This section follows a search for the pressure that brings the change in volume per atom of GaAs (zinc blende) to -2.62 %, with a tolerance of 0.10 %, based on GFN1-xTB runs in tblite. Runs are available at 0.5, 1, 1.5 and 2 GPa and at no other settings, which means the setting in question can only be one of these.

A first calculation at 1 GPa yields -1.81 %. Since the value is too high and one run cannot indicate the direction, a second calculation is carried out at 2 GPa, with a result of -3.40 %. A linear estimate from the last two results places the target near 1.51 GPa. The closest setting available is 1.5 GPa, where the value is -2.65 %. The result is within the tolerance of the target, which concludes the search.